Choosing the pressure that gives Co2NiPtSi4 (Pm) a target lattice parameter a

In this exercise we ask at which pressure the lattice parameter a of Co2NiPtSi4 (Pm) reaches 5.1627 Å, within 0.0020 Å. We answer it with PBEsol calculations in GPAW. For this exercise, a calculation can be done at 0, 1.5, 3, 4.5 and 6 GPa, but not in between or beyond these values.

Run one is at 0 GPa and yields 5.1796 Å. So far the result is too high. Here it helps that pressure usually shortens the lattice parameters. Following that, we move to 3 GPa, which gives 5.1632 Å. The result falls within the tolerance, so the search is finished after two runs.